At which biaxial strain in the (0001) plane does Ti2AlC (P6_3/mmc) attain a density of 4.167 g/cm³ (tolerance 0.010 g/cm³)? This is addressed with PBEsol calculations performed in VASP. Calculations are available only at the following settings: -2, -1, 0, +1 and +2 %.

The first setting, 0 %, yields 4.105 g/cm³. The result so far is too low. Given that stretching a crystal usually lowers its density, -2 % is chosen next and yields 4.235 g/cm³.

A linear fit to the two most recent results places the target near -1.0 %. At -1 %, the nearest setting available, the result is 4.169 g/cm³. This lies within the tolerance, and the search ends.